# Search among crystals of space group Cc for a given formation energy

Among 12 crystals of space group Cc, the search is for one with a formation energy of -1.541 eV/atom within 0.100 eV/atom, using MACE-MPA-0 calculations in MACE, one candidate at a time.

For each candidate, the volume per atom is already known from earlier calculations:

| candidate | volume per atom (Å³) |
|---|---|
| TiMoN2 | 9.9 |
| Mg2SiGeO6 | 11.0 |
| Na4SnO3 | 17.3 |
| TiSiN2O | 14.4 |
| Sc4Ga2Ge3O15 | 12.5 |
| InSbTe3 | 38.7 |
| ZrSiN2O | 15.6 |
| GeCO4 | 13.1 |
| AgHgAsS3 | 23.7 |
| Zr2N2O | 13.3 |
| PdPtSi2 | 15.0 |
| HfSiN2O | 15.2 |

For crystals of space group Cc, earlier results point to a link: a larger volume per atom usually comes with a higher formation energy. The search uses this as a guide. The first candidate is Zr2N2O, with a formation energy of -2.082 eV/atom. With the result too low, Na4SnO3 is chosen for its larger volume per atom of 17.3 Å³. It yields -1.507 eV/atom. Its value matches the target of -1.541 eV/atom within the tolerance, so the search ends here.